Let us ask at what share of Te replaced by Se the lattice parameter b of HfVTe2S2 (single layer) equals 6.16 Å, allowing a tolerance of 0.01 Å. The answer comes from calculations with r2SCAN, made in VASP. For this question the available settings are 0, 25, 50, 75 and 100 %, and the answer must be drawn from among them.

Starting at 0 %, we find 6.30 Å. The first run used a setting at one end of the available range, and its value came out too high. Only the settings on one side of it therefore remain, and the next is 25 %, which gives 6.26 Å. The last step went the right way but not far enough, so the next run is made further on, at 75 %. It gives 6.16 Å. This lies within the tolerance of the target, so the search ends after three runs.

For reference, the runs are gathered below in the sequence in which they were performed.

```
share replaced (%)  b (Å)
0                    6.30
25                   6.26
75                   6.16
```